It is to be determined at which biaxial strain in the plane normal to [111] a pressure of −1.4 GPa ± 0.1 GPa is obtained for Mg2Ge (antifluorite). LDA calculations are run in the unnamed code for this. The runs are restricted to -2.08, -1.67, -1.25, -0.83, -0.42, +0.42, +0.83, +1.25, +1.67, +2.08 and +2.5 %.

The first run is made at +2.08 %, and −1.7 GPa is obtained. Because stretching a crystal lowers the pressure in it, a value that is too low indicates on which side the next setting should lie. The setting +1.25 % was taken and yielded −1.0 GPa. A straight line through the last two runs reaches the target at about +1.72 %. The nearest available setting, +1.67 %, gives −1.4 GPa. The target of −1.4 GPa is reached within the tolerance. No further settings were tried.